### Strain along [0001] under uniaxial stress as a means of setting the volume per atom of Li3AlH6 (R-3)

The question addressed here is what strain along [0001] under uniaxial stress gives Li3AlH6 (R-3) a volume per atom of 8.604 Å³, allowing a deviation of 0.007 Å³. It is answered by calculations with MS2 in GPAW 26.7.0. Runs can be carried out at 0, +1, +2 and +3 % and at no other settings.

A first calculation at 0 % gives a value of 8.512 Å³. So far the value is too low. It is known that stretching a crystal usually gives it more volume. The search therefore continues with +2 %, and the result is 8.603 Å³. The tolerance is satisfied with this run, which concludes the search after two runs.